### Target minimum direct gap within crystals of space group R-3m that contain arsenic

Using r2SCAN in VASP, candidates from 8 crystals of space group R-3m that contain arsenic are calculated in turn to find a minimum direct gap of 1.388 eV, within 0.070 eV. The crystal structures had been relaxed with PBEsol before these calculations. Candidates with their known mean atomic mass:

| candidate | mean atomic mass (u) |
|---|---|
| Li6SbAs | 29.79 |
| B6As | 19.97 |
| K4CdAs2 | 59.81 |
| Cs4MgAs2Cl12 | 59.54 |
| Rb4AsF | 72.63 |
| K3Cu3As2 | 57.22 |
| K4HgAs2 | 72.40 |
| AuAsO2 | 75.97 |

Earlier results for crystals of space group R-3m that contain arsenic show that those with a higher mean atomic mass mostly have a smaller minimum direct gap. This guides the choice.

1. The first candidate is Li6SbAs. Its minimum direct gap comes out as 1.977 eV.
2. The value lies above the target. A higher mean atomic mass is called for, and K3Cu3As2, at 57.22 u, gives 1.399 eV.

Close enough to 1.388 eV, so this crystal is the one looked for.